The question is which of 13 crystals that contain boron has a band gap of 1.3 eV, within 0.1 eV. I answer it by calculating the candidates one after another with r2SCAN+rVV10 in VASP. The starting point was a set of structures relaxed earlier with rev-vdW-DF2.

Here is the mean atomic mass of every candidate, known in advance.

| candidate | structure | mean atomic mass (u) |
|---|---|---|
| AlB2N3 | C2/m | 15.10 |
| InBN2 | P3m1 | 38.41 |
| AlB5P2N4 | Cm | 16.58 |
| AlIn2B3As6 | P-6 | 61.55 |
| B2SbN3 | P6_3/mcm | 30.90 |
| B2SbN3 | P-3m1 | 30.90 |
| AlBN2 | C2/m | 16.45 |
| Al3InB2N6 | P3m1 | 25.12 |
| Al2GaBN4 | Pmm2 | 23.82 |
| BN | Fmm2 | 12.41 |
| AlB3P2N2 | Cm | 18.67 |
| Al3B3AsN5 | Amm2 | 21.53 |
| AlGa2B3N6 | R3 | 23.57 |

To choose the next candidate, I relied on earlier results for crystals that contain boron: in these, a higher mean atomic mass mostly comes with a smaller band gap. The first calculation, for InBN2, gives 0.0 eV. Since the result is too low, I moved to Al3InB2N6, whose mean atomic mass is lower at 25.12 u. The result is 1.2 eV. This crystal is the one that matches the target of 1.3 eV, so the search is complete.